Setting the strain along [001] under uniaxial stress to reach a chosen uniaxial stress in Si2GeO6 (C2)

The task is to set the strain along [001] under uniaxial stress so that the uniaxial stress of Si2GeO6 (C2) is -1.8 GPa, give or take 0.2 GPa. We use PBE calculations in the unnamed plane-wave code. Only the following settings are possible for the runs: -2, -1, +1 and +2 %.

The first result, at +2 %, is 1.7 GPa.

The value so far is too high. We know that more stretching needs more tensile stress. So the next run used -1 %. It gave -0.9 GPa.

A linear estimate from the last two runs gives about -2.0 %. The closest setting we have is -2 %. The run there gives -1.7 GPa.

This is within the tolerance, and the search is finished.